### Finding a crystal with a target mean nearest-neighbour distance among crystals that contain molybdenum

We search among 13 crystals that contain molybdenum for a crystal with a mean nearest-neighbour distance of 2.138 Å, within 0.030 Å. We calculate the mean nearest-neighbour distance for one candidate at a time with LDA in SIESTA 5.4.2. All candidates come with a known mean atomic mass, given in the following table.

| candidate | mean atomic mass (u) |
|---|---|
| WMoN2 (P-3m1) | 77 |
| MoPbO4 (I4_1/a) | 61 |
| WMoSe4 (Pmn2_1) | 99 |
| WMoS6 (P4/mmm) | 59 |
| CaMo6S8 (R-3) | 58 |
| WMoS4 (P-6m2) | 68 |
| Ru5Mo (P-6m2) | 100 |
| ZrHfW2Mo2 (Imm2) | 138 |
| CuMo (WC type) | 80 |
| WMoTe2Se2 (P-6m2) | 115 |
| AuMo2SbO8 (P2) | 53 |
| BaSrMoO4 (I4mm) | 55 |
| WMoSi4 (P4/mmm) | 65 |

Among crystals that contain molybdenum, earlier results indicate that the mean atomic mass and the mean nearest-neighbour distance mostly rise together, with a higher mean atomic mass pointing to a larger mean nearest-neighbour distance. This guides the search.

We start with WMoSi4 and obtain a mean nearest-neighbour distance of 2.578 Å.

This is too high, so we turn to a crystal with a lower mean atomic mass: AuMo2SbO8, with a mean atomic mass of 53 u, gives 1.880 Å.

A linear estimate from the last two results places the target near a mean atomic mass of 57 u. The nearest remaining candidate, CaMo6S8 with 58 u, yields 2.414 Å.

The result lies above the target, which points to BaSrMoO4 with its lower mean atomic mass of 55 u. It yields 2.149 Å.

The value matches the target of 2.138 Å within the tolerance, so this crystal ends the search after four runs.